For AlFeBi2O6 (R3), I determine with PBE calculations in VASP the strain along [0001] under uniaxial stress at which the mean nearest-neighbour distance comes to 2.0022 Å within 0.0004 Å. The settings available to me were 0, +1, +2 and +3 %, and I have no results in between.

At +2 %, the first calculation yields 1.9997 Å. The value so far falls short of the target. To find the right direction, I make a second run at +3 % and find 1.9970 Å. Following a straight line through the last two runs, the target should lie near +1.1 %. The nearest available setting, +1 %, gives 2.0023 Å. This is close enough to 2.0022 Å to meet the tolerance, and I stopped there.